Calculations with GFN1-xTB, performed in tblite, are used to determine the biaxial strain in its plane at which PtSeS (single layer) attains a mean nearest-neighbour distance of 2.4451 Å, to within 0.0010 Å. The set of settings at which calculations were possible is limited to -3, -1.5, 0, +1.5 and +3 %.

At 0 %, the initial run yields 2.4573 Å. At this stage the result is too high. It is known that stretching a crystal usually moves its atoms apart, and the search therefore moves to −1.5 %. This setting gives 2.4506 Å.

The last two results, joined by a straight line, indicate a setting of about −2.7 %. The next run uses the closest available value, −3 %, and gives 2.4453 Å. This lies within the tolerance around the target of 2.4451 Å, and the search ends after three runs.